# On the share of Ge replaced by Sn required for a given density of states near the Fermi level of SiGe2C (Pmn2_1)

For SiGe2C (Pmn2_1), the share of Ge replaced by Sn is sought at which the density of states near the Fermi level comes to 0.292 states/eV per atom, within 0.001 states/eV per atom. Each run is a calculation with LDA in VASP 6.6.1. Relaxation of the crystal structures was carried out in advance with r2SCAN. The set of settings at which calculations were possible is limited to 0, 37.5, 50, 87.5 and 100 %.

At 50 %, the initial run yields 0.295 states/eV per atom.

As the value is too high and the direction of change is not yet known, a further calculation is performed at 87.5 %. It gives 0.339 states/eV per atom.

As the last step led away from the target, the next setting, 37.5 %, is chosen on the other side. It gives 0.292 states/eV per atom.

This value meets the target of 0.292 states/eV per atom within the tolerance, so no further runs are required.